Calculations with PET-MAD-S 1.6 in UPET are used to find out at which pressure the lattice parameter c of Ge11Sn5 (P3m1) equals 27.5988 Å, to within 0.0200 Å. Only the settings 0, 1, 2 and 3 GPa can be computed.

The search starts at 0 GPa, where the result is 27.7509 Å. The current result is too high. Since pressure usually shortens the lattice parameters, the next setting is chosen on the side that corrects this, which is 1 GPa. It gives 27.5957 Å. That is close enough to the target of 27.5988 Å, and the search stops after two runs. From an interpolation between the calculated runs, the value of exactly 27.5988 Å corresponds to about 0.98 GPa.